## Strain along [100] under uniaxial stress needed for a given volume per atom in TaW (Amm2)

For TaW (Amm2), the aim is to locate the strain along [100] under uniaxial stress at which the volume per atom equals 16.730 Å³ within 0.010 Å³. The runs below were done with EAM in LAMMPS. Calculations for this entry are available only at -2.4, -1.2, 0, +1.2 and +2.4 %.

The first run, at 0 %, gives 16.792 Å³. So far the result is too high. It is known that stretching a crystal usually gives it more volume, so -1.2 % is the natural next step, and it gives 16.724 Å³.

With this the result falls inside the tolerance, so no further runs are needed. An interpolation between the runs places the exact value of 16.730 Å³ at roughly -1.09 %.